# Screening crystals that contain yttrium for a target effective electron mass

To find a crystal among 9 crystals that contain yttrium whose effective electron mass equals 1.32 mₑ within 0.04 mₑ, we calculated the effective electron mass candidate by candidate using r2SCAN in VASP.

Values of the band gap for all candidates are available from earlier calculations and are listed below.

| candidate | structure | band gap (eV) |
|---|---|---|
| NaLiY2S4 | P1 | 1.93 |
| Na3YMgSe4 | P-43m | 2.75 |
| YScIn4N6 | Cm | 1.67 |
| YInO3 | Pm | 2.57 |
| Y2Mg3Sb4 | P-43m | 1.32 |
| Cs2Y2Hg2Se5S | Amm2 | 1.91 |
| Y3Sc3Ta2O14 | C2 | 4.00 |
| YScSi2O7 | C2 | 5.29 |
| LaY2Sc3O9 | Cm | 3.81 |

Since earlier results for crystals that contain yttrium show that a larger effective electron mass is mostly found where the band gap is larger, the search was directed accordingly. The first candidate, LaY2Sc3O9, gives an effective electron mass of 1.09 mₑ. This is below the target, so we turned to a crystal with a larger band gap, namely Y3Sc3Ta2O14 (4.00 eV), which gives 1.31 mₑ. The crystal thus meets the target of 1.32 mₑ within the tolerance and is the one the search was aimed at.